At which strain along [100] under uniaxial stress does the uniaxial stress of CoPdSi2 (P2_1) attain -4.2 GPa, within a tolerance of 0.4 GPa? This question is addressed by PBEsol calculations in GPAW. Calculations could be carried out only at -2.4, -1.2, +1.2 and +2.4 %.

We begin at -1.2 %, which gives -1.9 GPa.

The current value is too high. As more stretching needs more tensile stress, the appropriate next setting is -2.4 %, for which the calculation returned -4.0 GPa.

This falls within the tolerance, and the search is accordingly concluded.